# Searching among crystals that contain nitrogen for a crystal with a set transverse speed of sound

Goal: one of 10 crystals that contain nitrogen with a transverse speed of sound of 4.18 km/s, within 0.10 km/s. Candidates are calculated singly with PET-OMat-S in UPET. The mean atomic mass of all candidates is known beforehand. It is given in the following table.

| candidate | structure | mean atomic mass (u) |
|---|---|---|
| YAl2GaN4 | Cm | 33.58 |
| ZnGeN2 | R3m | 41.51 |
| AlInSbN | P3m1 | 69.39 |
| Hf3V2N5 | Immm | 70.74 |
| Zr2CrMo5N8 | P2/m | 51.64 |
| MgSiN2 | P3m1 | 20.10 |
| RuW3N4 | P3m1 | 88.58 |
| TaNbN2 | Pbcm | 75.47 |
| ZrMoN2 | P-3m1 | 53.80 |
| CrMoN2 | P-3m1 | 43.99 |

For crystals that contain nitrogen, earlier results link a higher mean atomic mass to a lower value of transverse speed of sound in most cases. I pick candidates with this in mind.

For CrMoN2, the first candidate, the transverse speed of sound comes out as 4.81 km/s. Above the target. A crystal with a higher mean atomic mass comes next, Zr2CrMo5N8 with 51.64 u, giving 4.56 km/s. The straight line through the last two results crosses the target at a mean atomic mass near 63.27 u. The nearest candidate still open is AlInSbN, with 69.39 u, and its result is 1.90 km/s. A straight line through the last two results puts the target at a mean atomic mass of about 54.18 u. Of the candidates left, ZrMoN2 comes nearest, with 53.80 u, and it gives 4.30 km/s. No untried candidate has a mean atomic mass in the window from 53.80 u to 69.39 u, which is where the results and the search rule point. I therefore end the search after four runs. The nearest value came from ZrMoN2: 4.30 km/s.